The question is which of 16 crystals with the half-Heusler structure has a maximum zone-centre phonon frequency without LO shift of 217.30 cm⁻¹, to within 6.00 cm⁻¹. The maximum zone-centre phonon frequency without LO shift is calculated for one candidate at a time with MACE-MPA-0 in MACE 0.3.16.

Values of volume per atom already calculated for the candidates:

```
candidate  volume per atom (Å³)
ErAlAu                    23.81
NbCoPb                    18.84
MgAgSb                    23.76
TiAlMo                    18.74
GaCuPt                    16.08
ZnAlC                     12.18
ZrNiGe                    17.08
ZrSO                      16.06
KAgO                      19.41
NiPdSi                    14.72
VRuSi                     15.91
PtGeAs                    19.02
TiCoBi                    18.19
VPtSi                     16.15
NiReGe                    14.99
ZnGaAu                    19.27
```

For crystals with the half-Heusler structure, earlier data show a lower maximum zone-centre phonon frequency without LO shift mostly accompanying a larger volume per atom. That trend informs which candidate comes next. The calculation for NbCoPb, the first candidate, gives 230.07 cm⁻¹. That is too high, so a crystal with a larger volume per atom is next: KAgO, whose volume per atom is 19.41 Å³. It gives 221.18 cm⁻¹. This is the crystal we were looking for, so the search stops here.